We calculate the mean nearest-neighbour distance of 13 crystals that contain titanium one by one with r2SCAN in VASP 6.6.1 until one reaches 2.04 Å within 0.03 Å.

Each candidate comes with a known mean atomic mass, collected in the table below.

```
candidate,mean atomic mass (u)
NaZrTiBiO6 (Cm),46.71
TiNbMo2Si4 (Pmm2),55.63
Ti2SnPbO6 (P4/mmm),51.76
YSc2TiO6 (R32),32.27
TiWSi4 (Cmme),57.34
LiTi3O4 (Cmmm),26.82
Hf3TiB4 (Cmmm),78.32
HfTiTe2Se2 (P2/m),106.58
TiNbCN (Cm),41.70
ZrHfTi2O8 (P422),41.12
TiAlMoC (P-3m1),45.70
ZrTiSi2Ge2 (P2),56.75
BaSrTi2O6 (Pmma),41.67
```

Earlier results for crystals that contain titanium show that those with a higher mean atomic mass mostly have a larger mean nearest-neighbour distance. This guides the choice of candidates.

For the first candidate, TiWSi4, the calculation yields 2.62 Å.

Since the result is too high, the next candidate has a lower mean atomic mass. We choose LiTi3O4 (26.82 u) and obtain 2.04 Å.

This crystal meets the target of 2.04 Å, and the search stops.